## A search of crystals of four elements for a given band gap

The target is a band gap of 4.55 eV, within 0.20 eV, among 12 crystals of four elements. Calculations with r2SCAN0 in VASP were done for one candidate at a time. Before these calculations, the structures were relaxed using a different method, PBEsol. The mean atomic mass of each candidate is already known and is listed in the table below.

| candidate | mean atomic mass (u) |
|---|---|
| Y2ScGaN4 (P4mm) | 43.6 |
| YScInN3 (P2/m) | 48.5 |
| KPb2PCl2 (P-6m2) | 92.6 |
| Al2AsPO8 (I-4) | 24.0 |
| YSc2AlO6 (P-6m2) | 30.2 |
| KHf2AlO6 (Amm2) | 51.9 |
| Y2ScInN4 (P2/m) | 49.2 |
| K2ZnCdSb2 (P-6m2) | 83.3 |
| Mg2ZnCdO4 (R-3m) | 36.3 |
| LaScSi2O7 (C2) | 32.0 |
| SiGeSnC3 (Cm) | 42.6 |
| RbMg4ScAs4 (P2/m) | 52.7 |

Previous results indicate that, for crystals of four elements, those with a higher mean atomic mass tend to have a smaller band gap. I used this to select the candidates.

The first candidate is Y2ScGaN4, and its band gap comes out as 2.41 eV.

The value is below the target, so the next candidate has a lower mean atomic mass. This is Al2AsPO8 (24.0 u), which gives 7.81 eV.

The last two results give a linear estimate of about 35.8 u for the mean atomic mass. Among those left, Mg2ZnCdO4 comes nearest at 36.3 u, and its result is 4.55 eV.

This is within the tolerance, so this crystal is the one that was being looked for.